Which of these 11 films that contain magnesium has an electron affinity of 1.8 eV, within 0.1 eV? I calculated the electron affinity one candidate at a time with PBEsol in CP2K 2026.2.

From earlier calculations, the band gap of each candidate is already known:

```
candidate           crystal structure                     film  band gap (eV)
MgGeO3(11-20)                     R-3                    7.4 Å            2.5
MgO2(11-20)                      R-3m                    4.8 Å            1.7
MgAlInO4(11-20)                   R3m                    4.9 Å            1.7
MgF2(001)                      rutile                    7.6 Å            5.8
La2MgHfSeO5(11-20)                  –  11 Å, Se at the surface            2.7
MgZn3Se2S2(11-20)                P3m1                    3.9 Å            3.0
Mg4ZnO5(100)                     C2/m                    4.3 Å            0.4
MgZnTe2(11-20)                    R3m                    8.8 Å            2.0
La2MgHfO6(11-20)                    –   11 Å, O at the surface            3.9
Mg5ZnO6(100)                     C2/m                    6.3 Å            3.0
Mg2Zn3SnO6(10-10)                   –  10 Å, Sn at the surface            1.0
```

Among films that contain magnesium, a larger band gap has mostly gone with a smaller electron affinity in earlier results, so the search uses that as a guide.

Starting with MgO2(11-20), the calculated electron affinity is 2.6 eV.

Too high. Going to a larger band gap, I picked La2MgHfSeO5(11-20) (2.7 eV), which gives 4.2 eV.

Against the rule of thumb, La2MgHfSeO5(11-20) moved away from the target. Band gap is a guide, not the whole story. As the result was too high, MgF2(001) followed, with a larger band gap of 5.8 eV. It gave 1.8 eV.

So this crystal is the one, and no further candidates need checking.